## The pressure at which CdSnO2 (P4mm) attains a specified band gap

At which pressure does the band gap of CdSnO2 (P4mm) reach 0.436 eV, within 0.009 eV? This is determined here through r2SCAN+rVV10 calculations in VASP 6.6.1. The runs were restricted to 0, 1, 2 and 3 GPa, and no other settings can be evaluated.

The run at 0 GPa returns 0.575 eV. An extreme setting was used for the first run, and the resulting value exceeded the target. The remaining settings all lie on one side of it. Of these, 1 GPa came next and gave 0.496 eV.

The straight line through the previous two results meets the target at about 1.8 GPa. Taking the nearest available setting, 2 GPa, the value obtained is 0.436 eV. With this result inside the tolerance, the search stops.